The task is to pick from 12 crystals that contain indium one whose Sommerfeld coefficient is 1.624 mJ/(K²·mol of atoms), to within 0.070 mJ/(K²·mol of atoms). I run PBEsol+DMFT calculations in w2dynamics for one candidate after another. The structures used here had already been relaxed with r2SCAN. DMFT describes the paramagnet at 600 K.

For each candidate I already know the quasiparticle mass enhancement from earlier calculations:

\begin{tabular}{lrr}
\hline
candidate & structure & mass enhancement \\
\hline
In4NiPd & P4/mmm & 1.09 \\
In3Rh2 & P-3m1 & 1.08 \\
In3Ni2Au & Cmmm & 1.23 \\
TaInRu2 & Heusler & 1.15 \\
In3Ru2Pb & Pmmm & 1.13 \\
V2In & I4/mmm & 1.38 \\
In3NiCu & P3m1 & 1.08 \\
In2Ni3Sb & P6/mmm & 1.26 \\
V2InN & P6\_3/mmc & 1.38 \\
In6Rh & P4/mmm & 1.03 \\
InNiAu2 & P4/mmm & 1.48 \\
Ti6InSn & Pm-3 & 1.35 \\
\hline
\end{tabular}

In earlier results for crystals that contain indium, the Sommerfeld coefficient is mostly larger when the quasiparticle mass enhancement is larger. This tells me which candidate to try.

My first choice is In3Ni2Au, which gives 1.404 mJ/(K²·mol of atoms). To bring the value up I need a larger quasiparticle mass enhancement, so I calculate In2Ni3Sb (1.26) and find 1.684 mJ/(K²·mol of atoms). This crystal meets the requirement, and the search ends.